### Finding a given maximum zone-centre phonon frequency without LO shift within crystals of space group F-43m

Target: a maximum zone-centre phonon frequency without LO shift of 515 cm⁻¹, within 30 cm⁻¹. Candidates: 11 crystals of space group F-43m. Method: MACE-MPA-0 in MACE 0.3.16, one candidate per run. From earlier calculations, the candidates have the following mean nearest-neighbour distances:

```
candidate   mean nearest-neighbour distance (Å)
SrNdTaZnO6                               2.1585
AlNiCu2                                  2.5005
KIO4                                     2.0703
InAu2Sn                                  3.0593
Cu2AgSn                                  2.7698
AlCu2Ru                                  2.5513
BaNaTiBiO6                               2.1802
CaTiSnPbO6                               2.1446
AlNiCuRh                                 2.5475
BaSrTiPbO6                               2.1857
BaCaYAsO6                                2.1076
```

Among crystals of space group F-43m, earlier results link a larger mean nearest-neighbour distance to a lower maximum zone-centre phonon frequency without LO shift in most cases. The search uses this.

1. The search starts with CaTiSnPbO6, which gives 783 cm⁻¹.
2. The value exceeds the target, which points to a larger mean nearest-neighbour distance. AlNiCuRh, with 2.5475 Å, gives 270 cm⁻¹.
3. Too low, so the search moves to a smaller mean nearest-neighbour distance and takes BaSrTiPbO6 (2.1857 Å), which yields 719 cm⁻¹.
4. Above the target. Next is AlNiCu2, whose mean nearest-neighbour distance is larger at 2.5005 Å, giving 292 cm⁻¹.

The search closes here. From the results and the rule used to pick candidates, the wanted mean nearest-neighbour distance lies between 2.1857 Å and 2.5005 Å, and none of the untried crystals has a value in that range. Closest so far: BaSrTiPbO6, with 719 cm⁻¹.